**Selecting one of the films with (110) faces that contain phosphorus by ionisation energy**

Which of 14 films with (110) faces that contain phosphorus has an ionisation energy of 3.6 eV, within 0.1 eV? To answer this, candidates are calculated one after another using PBE in VASP. Earlier calculations give the following values of mean nearest-neighbour distance for the candidates.

| candidate | crystal structure | film | mean nearest-neighbour distance (Å) |
|---|---|---|---|
| LiPN2(110) | I-42d | 4.8 Å | 1.69 |
| BP(110) | zinc blende | 20.9 Å | 1.95 |
| AgPS3(110) | C2/m | 11.3 Å | 2.14 |
| Ga3Sb2P(110) | – | 13 Å, P at the surface | 2.55 |
| In3SbP2(110) | – | 13 Å, Sb at the surface | 2.59 |
| In2AsP(110) | – | 9 Å, P at the surface | 2.60 |
| ZnSiP2(110) | I-42d | 13.4 Å | 2.27 |
| Al2Ga2PN3(110) | Fmm2 | 4.8 Å | 1.88 |
| Ga2InP3(110) | Cmc2_1 | 11.7 Å | 2.38 |
| AlP(110) | zinc blende | 11.7 Å | 2.36 |
| Ga3SbP2(110) | – | 12 Å, Sb at the surface | 2.40 |
| ScPO4(110) | I4_1/amd | 9.4 Å | 1.65 |
| MgGeP2(110) | I-42d | 8.2 Å | 2.36 |
| SrCa2BiP(110) | P4/mmm | 9.2 Å | 2.93 |

The choice is guided by earlier results for films with (110) faces that contain phosphorus, in which a larger mean nearest-neighbour distance usually accompanies a lower ionisation energy.

First to be calculated is Ga2InP3(110), with an ionisation energy of 5.3 eV. The result lies above the target. The next choice, SrCa2BiP(110), has a larger mean nearest-neighbour distance of 2.93 Å and gives 3.6 eV. That matches the target of 3.6 eV to within tolerance, so this crystal is the one sought, found after two runs.